Target for this search: an effective hole mass of 0.679 mₑ, within 0.030 mₑ, among 15 crystals that contain zinc. Candidates are calculated in turn with PBEsol in GPAW. The crystal structures used here had been relaxed beforehand with r2SCAN.

From earlier calculations, minimum direct gap is already known for each candidate:

```
candidate    structure  minimum direct gap (eV)
Zn3CdSe3S          R3m                     1.03
Mg3ZnSe4         P-43m                     2.01
Zn3Cd5Se4S4         Cm                     0.66
ZnCd3S4             Pm                     1.13
ZnBe2F6           C222                     5.99
ZnCd3Se4            Pm                     0.55
ZnGaInTe4          I-4                     0.94
ZnPbSe2         Pmn2_1                     1.50
Zn2TeSe           P3m1                     0.44
ZnS             P6_3mc                     2.04
ZnCd2HgS4         P3m1                     0.58
ZnBe2H6           C222                     5.41
ZnBeHgTe3           Cm                     0.85
ZnCu2SiSeS3         Cm                     0.94
Zn7HgTe7Se          Pm                     0.46
```

Guiding the choice is a rule from earlier results for crystals that contain zinc: a larger minimum direct gap mostly comes with a larger effective hole mass. The search begins with Zn7HgTe7Se, which gives 0.183 mₑ. The value lies below the target. A candidate with a larger minimum direct gap is needed. ZnPbSe2, at 1.50 eV, gives 0.677 mₑ. With 0.677 mₑ, ZnPbSe2 meets the target after two runs.